Which of 10 crystals of space group P-6m2 has a density of 5.12 g/cm³, within 0.20 g/cm³? We calculate the density with WC in SIESTA 5.4.2, one candidate at a time. For every candidate, the mean atomic mass is known in advance and listed below.

| candidate | mean atomic mass (u) |
|---|---|
| CaLiSn | 55.2 |
| Ru7Si4 | 74.5 |
| GaInBi2O6 | 69.8 |
| La2Be3As4 | 67.2 |
| MgSnN2 | 42.8 |
| Al3Ag | 47.2 |
| MgZnGeSb2 | 81.2 |
| Ba6AgBiN2 | 116.9 |
| K2ZnCdBi2 | 112.3 |
| Ca3SiTe | 55.2 |

We can use what earlier results tell us about crystals of space group P-6m2. In these, the ones with a higher mean atomic mass mostly also have a higher density, and this steers the search.

We begin with Ru7Si4, which gives 8.77 g/cm³.

Too high. The next candidate should have a lower mean atomic mass, so we pick MgSnN2, with 42.8 u, and get 5.31 g/cm³.

That makes this crystal the one we wanted, and the search is done.